This section searches 9 crystals that contain zirconium for a density of states near the Fermi level of 0.64 states/eV per atom, within 0.01 states/eV per atom. Each candidate is calculated in turn with rev-vdW-DF2 in Quantum ESPRESSO 7.5. The crystal structures had been relaxed with PBE before these calculations. Each candidate appears below with its known mean atomic mass.

| candidate | mean atomic mass (u) |
|---|---|
| ZrTi2Nb2N5 (Cm) | 44.28 |
| ZrWBC (R3m) | 74.47 |
| ZrTaSiC (R3m) | 78.07 |
| Zr2Cu (I4/mmm) | 82.00 |
| Zr3NbN4 (Pm-3m) | 52.83 |
| ZrHf2Ti2N5 (Cm) | 61.40 |
| ZrN (NiAs type) | 52.62 |
| Zr2Ag (I4/mmm) | 96.77 |
| ZrTi2V2N5 (Cm) | 35.89 |

Within crystals that contain zirconium, the density of states near the Fermi level is mostly higher where the mean atomic mass is higher. This rule from earlier results directs the search. Candidate 1 is Zr2Cu, with a density of states near the Fermi level of 0.61 states/eV per atom. This result is too low. A crystal with a higher mean atomic mass is therefore next. This is Zr2Ag, with a mean atomic mass of 96.77 u. It gives 0.64 states/eV per atom. The tolerance is met. The search ends after two runs.